At which share of N replaced by C does the lattice parameter a of Sc2Al3GaN6 (Amm2) reach 4.341 Å, within 0.001 Å? We answer this with PET-OMat-S calculations in UPET. We can only run the calculations at 0, 4.17, 8.33 and 16.67 %.

Run one is at 0 %. It gives 4.334 Å.

The value from the first run, made at the extreme setting, is too low. With only one direction left, we take 8.33 % next. The result is 4.348 Å.

Following a straight line through the two latest results, the target should lie near 4.2 %. The run at 4.17 %, the nearest setting, gives 4.341 Å.

The value lies within the tolerance of the target, so no further runs are needed.